Our task is to find the share of Mo replaced by Ta at which Mo (bcc) has a lattice parameter a of 3.2012 Å, within 0.0080 Å. We shall do this by running PBE calculations in SIESTA 5.4.2. You cannot pick any setting you like, though. A run can be carried out at 0, 25, 50, 75 and 100 % only.

The first run, at 50 %, gives 3.2338 Å.

Since the result is too high and one point tells us nothing about the direction, we add a run at 25 %. This gives 3.1987 Å.

This is within the tolerance, so the search ends here.